A crystal with a chosen Drude plasma energy among crystals of space group Cmmm

I ask which of 12 crystals of space group Cmmm has a Drude plasma energy of 3.41 eV, within 0.20 eV, and calculate the Drude plasma energy for one candidate at a time with PBEsol in VASP. Earlier calculations give the following values of volume per atom for the candidates.

| candidate | volume per atom (Å³) |
|---|---|
| Nb3Au | 17.2 |
| AgW3 | 15.9 |
| IrRuO4 | 10.4 |
| TiNbAl2 | 16.1 |
| MgIn2 | 23.9 |
| Nb3Ag | 17.2 |
| NbW3 | 16.1 |
| TiMo | 15.4 |
| V5Au | 13.5 |
| Ta5V | 17.0 |
| Nb3Cu | 16.0 |
| V5Si | 12.8 |

For crystals of space group Cmmm, earlier results show that a higher Drude plasma energy mostly comes with a larger volume per atom. This guides my choice among the candidates.

1. NbW3 comes first and gives 7.05 eV.
2. To bring the value down I take IrRuO4, whose volume per atom of 10.4 Å³ is smaller. It yields 3.44 eV.

So this is the crystal the search was meant to find.